The search concerns Si (diamond): which thickness of a hydrogen-capped film with (110) faces gives an electron affinity of 3.82 eV, within 0.03 eV? It is carried out with revTPSS in VASP 6.6.1. Prior to these calculations, all structures had been relaxed with PBEsol. The available settings are limited to 3.8, 7.7, 11.5 and 15.4 Å.

The first run is made at 15.4 Å. Result: 3.89 eV. An extreme setting was used first and produced a result above the target. Only one side of the range is left to search. 11.5 Å gave 3.82 eV. With this, the target of 3.82 eV is matched within the tolerance. The search ends here.